The biaxial strain in the (001) plane required for a chosen density in Zn13Fe (C2/m)

At which biaxial strain in the (001) plane does the density of Zn13Fe (C2/m) come to 7.521 g/cm³, to within 0.020 g/cm³? We answer this question with PBE calculations in VASP. Calculations are available only at the following settings: -2, -1, 0, +1 and +2 %.

The first run, at 0 %, gives 7.345 g/cm³.

We know from physics that stretching a crystal usually lowers its density. With the present value too low, the appropriate next setting is -2 %, and the calculation there gives 7.510 g/cm³. This value is close enough to 7.521 g/cm³, and the search is complete after two runs.